### Biaxial strain in the (0001) plane as a control parameter for the volume per atom of Rh3Pb2S2 (R-3m)

Calculations at the r2SCAN level with VASP 6.6.1 were used to find the biaxial strain in the (0001) plane for which the volume per atom of Rh3Pb2S2 (R-3m) equals 19.403 Å³ to within 0.030 Å³. Only the settings -1.6, -0.8, 0, +0.8 and +1.6 % could be sampled in the calculations.

The first calculation, performed at 0 %, yielded 19.060 Å³. The value obtained so far was too low. Since stretching a crystal usually gives it more volume, the search moved to +0.8 %, which gave 19.228 Å³. A linear estimate based on the last two results places the target near +1.63 %. The closest available setting is +1.6 %, at which 19.401 Å³ was obtained. Agreement within the tolerance was thereby reached after three runs, and the search was ended.